This entry determines, by calculations with PBEsol in GPAW 26.7.0, the biaxial strain in the (001) plane that brings the strain normal to the plane of Ni2SiGe (Pmc2_1) to 1.5 % within 0.3 %. The settings open to calculation are restricted to -2.4, -1.2, +1.2 and +2.4 %.

The initial run is made at +1.2 % and gives -1.0 %. The search has so far produced a value that is too low. Because a crystal that is stretched in a plane usually gets thinner across it, it proceeds to -2.4 %, where the result is 3.1 %. Linear estimation from the last two runs suggests -1.0 %. Taking the nearest available setting, -1.2 %, one obtains 1.5 %. The result meets the target within the tolerance, and the search stops here, after three runs.